This report follows a search among 9 films that contain samarium. The target is a net spin moment per atom of 1.2 μB within 0.1 μB, and we calculate each candidate with PBEsol in VASP. The table shows the density of states near the Fermi level of every candidate, taken from earlier calculations.

| candidate | crystal structure | film | DOS within 0.2 eV of the Fermi level (states/eV per atom) |
|---|---|---|---|
| LaSm(0001) | – | 12 Å, Sm at the surface | 5.00 |
| Sm2Y(001) | – | 8 Å, Sm at the surface | 6.33 |
| SmS(001) | rock salt | 5.7 Å | 4.28 |
| SmCd(110) | CsCl type | 5.4 Å | 5.29 |
| Sm2SbO2(101) | I4/mmm | 3.7 Å | 3.38 |
| Sm2TeO2(101) | I4/mmm | 3.8 Å | 3.19 |
| RbSmS2(11-20) | R-3m | 6.2 Å | 1.86 |
| RbSmTe2(11-20) | R-3m | 4.6 Å | 2.11 |
| SmRuSi(100) | P4/nmm | 4.2 Å | 3.76 |

Earlier results for films that contain samarium show that those with a higher density of states near the Fermi level mostly have a larger net spin moment per atom, and this guides the choice.

1. The first candidate is Sm2Y(001), and its net spin moment per atom comes out at 4.5 μB.
2. The result is too high, so we move to a crystal with a lower density of states near the Fermi level: RbSmS2(11-20), with 1.86 states/eV per atom. It gives 1.2 μB.

This is the crystal in question, and the search ends after two runs.